**Working out the biaxial strain in the (0001) plane needed for a given phonon-limited electron mobility at 300 K normal to the strained plane in GaN (wurtzite)**

We wanted to find the biaxial strain in the (0001) plane at which GaN (wurtzite) had a phonon-limited electron mobility at 300 K normal to the strained plane of 1564 cm²/(V s), give or take 6 cm²/(V s). For that we ran PBEsol in Quantum ESPRESSO 7.5. The mobility also draws on other calculations: HSE06 bands from VASP, and GGA electron–phonon couplings from Quantum ESPRESSO. Only the settings -2.25, -1.5, -0.75 and 0 % are admissible for the calculations.

We started at 0 % and got 1481 cm²/(V s). That first run, at the outermost setting, gave a value that was too low. Nothing lay past it, so we went the other way to −0.75 %, and the result was 1529 cm²/(V s). From the last two runs, a linear estimate gave about −1.30 %. We could not run exactly there, so we took −1.5 % and got 1562 cm²/(V s). That met the target. At −1.5 % we had 1562 cm²/(V s), close enough to 1564 cm²/(V s), after three runs.